We want a crystal with a change in volume per atom of 1.2 %, within 0.2 %, from a list of 10 point defects in crystals that contain gallium. Method: PBEsol, program: GPAW, one candidate per run. For a start, here is the distance to the site's neighbours of each candidate from earlier calculations.

| candidate | crystal structure | defect | mean distance to neighbours (Å) |
|---|---|---|---|
| AlGa2As3 | Cmc2_1 | S-doped, cell of 24 atoms | 2.4670 |
| GaAlAs2 | F-43m | 25% Sn | 2.6316 |
| AlGa4InAs6 | P3m1 | 4.17% S | 2.5115 |
| GaAgSe2 | I-42d | 6.25% Sb | 2.6349 |
| Al2GaAs3 | Imm2 | 25% Si | 2.4112 |
| Al2Ga2SbAs3 | Pmm2 | Te-doped, cell of 32 atoms | 2.7102 |
| TaNbGa6 | P4/mmm | Cd-doped, cell of 32 atoms | 2.8444 |
| ZnAlGaS4 | I-4 | B-doped, cell of 35 atoms | 1.9587 |
| Ga5Sb3As2 | R3m | Sn-doped, cell of 30 atoms | 2.5846 |
| Li2AlGa2Ge | Cm | Pb-doped, cell of 24 atoms | 2.8618 |

Earlier results for point defects in crystals that contain gallium show that those with a larger distance to the site's neighbours mostly have a larger change in volume per atom, which helps pick the next candidate.

We started with Sn-doped Ga5Sb3As2. Its change in volume per atom comes out at -0.1 %.

That falls short. Trying a larger distance to the site's neighbours with Te-doped Al2Ga2SbAs3 (2.7102 Å) gives 0.9 %.

Linear estimate: a distance to the site's neighbours of about 2.7479 Å. The nearest remaining candidate is Cd-doped TaNbGa6 at 2.8444 Å, which gives 1.1 %.

That settles it: this is the crystal we were looking for.